Calculations with PBEsol0 in VASP are made one candidate at a time to find which of 10 crystals that contain arsenic has a minimum direct gap of 1.51 eV, within 0.07 eV. Prior to these calculations, the structures were relaxed with r2SCAN. The mean atomic mass of each candidate is already known and is listed below.

| candidate | structure | mean atomic mass (u) |
|---|---|---|
| AlIn2As2P | Cm | 73 |
| AlIn4As5 | R3m | 86 |
| Ga3In3As5P | Pmm2 | 80 |
| Ga3AsP2 | Imm2 | 58 |
| Sc3Al3Ga2As8 | Cmm2 | 60 |
| In3AsP2 | Imm2 | 80 |
| Al4Sb3As | Amm2 | 69 |
| GaIn5As6 | P-4m2 | 91 |
| Cu3AsS4 | Pmn2_1 | 49 |
| Al3AsP2 | Imm2 | 36 |

As a guide, earlier data on crystals that contain arsenic show that the minimum direct gap is mostly smaller for those whose mean atomic mass is higher.

1. The search starts with Sc3Al3Ga2As8, which gives 2.04 eV.
2. With the result too high, the search turns to a higher mean atomic mass. AlIn2As2P, with 73 u, gives 1.95 eV.
3. This is above the target, so the next candidate has a higher mean atomic mass: AlIn4As5, with a mean atomic mass of 86 u. It gives 1.09 eV.
4. With the result too low, the search turns to a lower mean atomic mass. Ga3In3As5P, with 80 u, gives 1.51 eV.

The result agrees with the target of 1.51 eV within the tolerance. The search ends with this crystal.